Here the task is to find which biaxial strain in the (010) plane gives La2TaSbO8 (Cm) a band gap of 2.97 eV, within 0.01 eV, and PBEsol calculations in VASP do the work. What we have to work with is a fixed set of settings, namely -1, 0, +1 and +2 %.

Our opening run at 0 % yields 3.12 eV.

Too high, but one run alone doesn't show the direction, so we try -1 % next and get 3.19 eV.

The linear estimate from the last two runs is about +2.1 %. We take +2 %, as close as we can get, which gives 2.97 eV.

So we have hit the target of 2.97 eV within the tolerance, and it took three runs in total.